Which of the crystals that contain germanium comes closest to the wanted minimum direct gap

Which of 13 crystals that contain germanium has a minimum direct gap of 1.05 eV, within 0.20 eV? The minimum direct gap is calculated with HSEsol in VASP 6.6.1, one candidate at a time. Prior to the calculations, each structure was relaxed using PBEsol. Listed below is the mean atomic mass, already available, for each candidate.

```
candidate        mean atomic mass (u)
TiGe2O6 (C2)                    32.12
SiGeO4 (F-43m)                  27.45
GeO2 (P3_121)                   34.88
MgGeN2 (R3m)                    31.24
SiGe3 (P-4m2)                   61.49
Si3GeC4 (Cm)                    25.62
TiGeO4 (Pmn2_1)                 30.75
Si3GeC4 (P3m1)                  25.62
SiGeSnPbO8 (P2)                 46.22
RbGeI3 (R3m)                   107.76
Si2Ge (Cm)                      42.93
Mg2SiGeO6 (Cc)                  24.53
Si3GeO8 (Cmmm)                  23.74
```

In earlier results for crystals that contain germanium, the mean atomic mass and the minimum direct gap mostly move in opposite directions: a higher mean atomic mass comes with a smaller minimum direct gap. The search uses this.

The first candidate is Si3GeC4 (Cm). Its minimum direct gap comes out as 3.70 eV. The result exceeds the target. The next candidate should have a higher mean atomic mass, and SiGe3, at 61.49 u, is chosen. It yields 1.18 eV. The target was 1.05 eV. This crystal meets it within the tolerance, so the search stops here.